**Worked example: which biaxial strain in the (100) plane yields the wanted mean nearest-neighbour distance for Sr2TiO4 (I4/mmm)**

Exercise: find the biaxial strain in the (100) plane for which the mean nearest-neighbour distance of Sr2TiO4 (I4/mmm) equals 2.091 Å to within 0.002 Å. We use PBEsol, as implemented in the unnamed plane-wave code. Runs are possible only at the settings -1.5, -0.75, 0, +0.75 and +1.5 %.

At 0 %, the calculation gives 2.096 Å. The value so far is too high. We know that stretching a crystal usually moves its atoms apart. This tells us which side to search. The next setting is −1.5 %, and it gives 2.071 Å. The target lies between the results at −1.5 % and 0 %. So we try −0.75 %, which lies between them. It gives 2.084 Å. The results for −0.75 % and 0 % lie on either side of 2.091 Å. These two settings are neighbours. Neither is within the tolerance. We therefore keep 0 %, whose result is 2.096 Å. The target would be reached at about −0.31 % on a straight line between them.